Among 10 crystals that contain silicon, the search is for a crystal with an effective hole mass of 2.063 mₑ, allowing 0.090 mₑ. Each candidate's effective hole mass is computed in turn with mBJ in VASP. The crystal structures used here had previously been relaxed with PBE. Each candidate's minimum direct gap is known from earlier work of this kind and is shown in the following table.

```
candidate          minimum direct gap (eV)
HfSi2GeO8 (I-4m2)                     2.77
Si3GeO8 (C2)                          7.23
Si2SnS6 (C2)                          2.27
Zr2HfSiO8 (Cmm2)                      3.95
ZrSi2GeO8 (Pm)                        2.73
Si3Ge (P3)                            1.35
SnSiO4 (I4_1md)                       3.83
SiGeSn2O8 (Pmmm)                      2.52
MgSiP2 (I-42d)                        2.16
Zr2HfSiO8 (I-4)                       5.16
```

Previous results for crystals that contain silicon reveal that the minimum direct gap and the effective hole mass tend to rise together, those with a larger minimum direct gap mostly having a larger effective hole mass. This helps to narrow the search.

The search starts with HfSi2GeO8, which gives 2.672 mₑ.

The last result lies above the target, which points to a crystal with a smaller minimum direct gap. Si3Ge, at 1.35 eV, produces 0.258 mₑ.

A linear estimate from the last two results gives a minimum direct gap of about 2.41 eV. SiGeSn2O8 is nearest among those left. Its minimum direct gap is 2.52 eV, and it gives 2.119 mₑ.

This crystal is therefore the one sought, and the search ends here.